Candidates: 9 crystals of space group I-42d. Wanted: a lattice parameter a of 5.9930 Å, tolerance 0.0400 Å. The lattice parameter a is computed candidate by candidate with PW91 in SIESTA 5.4.2. Each candidate's mean atomic mass is known in advance:

| candidate | mean atomic mass (u) |
|---|---|
| MgSiP2 | 28.58 |
| AlCuS2 | 38.66 |
| AlAgS2 | 49.74 |
| MgSiN2 | 20.10 |
| AlCuTe2 | 86.43 |
| MgSiAs2 | 50.56 |
| AlAgTe2 | 97.51 |
| GaAgTe2 | 108.20 |
| GaCuTe2 | 97.12 |

Guide for this search: among crystals of space group I-42d, those with a higher mean atomic mass mostly have a larger lattice parameter a. This comes from earlier results. GaCuTe2 is calculated first. It gives 6.1153 Å. That is too high. Next comes a crystal with a lower mean atomic mass: AlCuTe2, at 86.43 u. It gives 6.1318 Å. Unexpected: AlCuTe2 ends up further from the target. The mean atomic mass is not the whole story. The search continues. To bring the value down toward the target, a crystal with a lower mean atomic mass is chosen next: MgSiAs2, at 50.56 u, which gives 5.9971 Å. The target was 5.9930 Å. This crystal meets it. No further candidates are needed.